Finding the right share of As replaced by Bi for a chosen mean nearest-neighbour distance in NiAsP (Pca2_1)

We look for the share of As replaced by Bi that gives NiAsP (Pca2_1) a mean nearest-neighbour distance of 2.3251 Å, within 0.0050 Å. Each run is a PET-OMat-S calculation in UPET 0.3.1. Runs were possible at a fixed set of settings only. These were 0, 25, 50, 75 and 100 %.

The search begins at 50 %, with a result of 2.3407 Å. That is too high. One run does not show which way to go, so we try 100 %. It gives 2.4051 Å. The step took us further from the target. So we turn around and try 0 %. It yields 2.2961 Å. A linear estimate puts the target at roughly 27 %. We try 25 %, the nearest setting, and get 2.3134 Å. The best the search can offer is 25 %, with 2.3134 Å. It is not within the tolerance. The target of 2.3251 Å lies between the results for the neighbouring settings 25 % and 50 %. On a straight line between those results, it would be reached at about 36 %.